Question: at which share of Ge replaced by Sn does the lattice parameter a of Mg2Ge (antifluorite) reach 6.5665 Å, within 0.0200 Å? We answer this with PET-OMAD-S calculations in UPET 0.3.1. The list of possible settings is fixed: 0, 25, 50, 75 and 100 %. Runs at other settings are not possible.

At 25 %, the first calculation gives 6.4581 Å.
The result lies below the target. A second run at 0 % should show the direction. It gives 6.3590 Å.
A straight line through the last two points hits the target near 52 %. Running at 50 %, the closest setting, gives 6.5543 Å.
That is close enough to 6.5665 Å. We stop after three runs.

Here is the full list of runs. The order is the order in which they were made.

```
share replaced (%)   a (Å)
25                  6.4581
0                   6.3590
50                  6.5543
```